We want the pressure at which Al2BN3 (P3m1) has a lattice parameter c of 7.118 Å, within 0.005 Å. To find it, runs are made with PBEsol in ABINIT 10.8.3. The choice of settings is limited to 0, 3, 6, 9 and 12 GPa, and no further values can be calculated.

At 0 GPa, the starting point, the result is 7.213 Å. The current value is too high. It is known that pressure usually shortens the lattice parameters, so the appropriate next step is 3 GPa, for which the value is 7.188 Å. A straight line through the last two runs reaches the target at about 11.4 GPa. The nearest available setting is 12 GPa, which gives 7.120 Å. The result falls within the tolerance, so no further runs are needed. In all, three runs were made.